At which pressure does the lattice parameter c of NbAlO4 (P-4m2) reach 4.9033 Å, within 0.0100 Å? Calculations with PBEsol in VASP answer this. Only the values 0, 5, 10 and 20 GPa can be sampled in the calculations.

We start at 5 GPa. The result is 5.0522 Å. The value so far is too high. We know that pressure usually shortens the lattice parameters. The next run therefore used 20 GPa. It gave 4.9044 Å. The result is within the tolerance, so the search stops. In total we made two runs.